### Search for the pressure at which CaS (rock salt) reaches a given volume per atom

Task: find the pressure at which the volume per atom of CaS (rock salt) reaches 22.770 Å³, within 0.030 Å³. Each run calculates the volume per atom with PET-OMat-S in UPET 0.3.1. Calculations can be run at 0, 0.5, 1 and 1.5 GPa and at no other settings.

Starting at 0 GPa, the result is 23.351 Å³. With the value too high, the search moves toward 0.5 GPa because pressure lowers the volume per atom. That run gives 23.151 Å³. A straight line through the last two runs reaches the target at about 1.45 GPa. The nearest available setting, 1.5 GPa, gives 22.788 Å³. This is within the tolerance, so the search ends.